The task is to find the pressure at which the volume per atom of AlB5N6 (P3m1) reaches 6.64 Å³, within 0.01 Å³. Calculations with GFN1-xTB in tblite answer it. Settings are fixed in advance. They are 0, 3, 6 and 9 GPa, and runs are possible at these only.

The opening run uses 0 GPa. It yields 6.76 Å³.

The value so far is too high. It is known that pressure lowers the volume per atom. The next setting is therefore 3 GPa. It gives 6.70 Å³.

The last two runs define a straight line. It meets the target near 6.0 GPa. The run is made at 6 GPa, the nearest setting, and gives 6.64 Å³.

The result meets the target of 6.64 Å³ within the tolerance. The search stops after three runs.